At which pressure does the lattice parameter a of SnSiO4 (P2_1/c) reach 5.233 Å, within 0.004 Å? Calculations with PET-MAD-S 1.6 in UPET answer this. Calculations can be done at 0, 2, 4 and 8 GPa and at no other setting.

The first run, at 0 GPa, gives 5.270 Å.

It is known that pressure usually shortens the lattice parameters. With the current value too high, the search continues at 4 GPa, which yields 5.232 Å. With this value the target of 5.233 Å is met, and no further run is needed.